The volume per atom of NbReSe2S2 (P-6m2) as the strain along [1-100] under uniaxial stress is varied

In this exercise we ask at which strain along [1-100] under uniaxial stress the volume per atom of NbReSe2S2 (P-6m2) reaches 19.90 Å³, within 0.02 Å³. We answer the question with r2SCAN+D3(BJ) calculations in VASP 6.6.1. You are limited to the settings -2, -1, 0, +1 and +2 %, and no runs can be made at values in between.

A first run at +1 % gives a value of 19.97 Å³.

Since the value is too high and stretching a crystal usually gives it more volume, there is no need to test settings on the other side. The next run, at 0 %, produces 19.89 Å³.

This result is within the tolerance, which completes the search.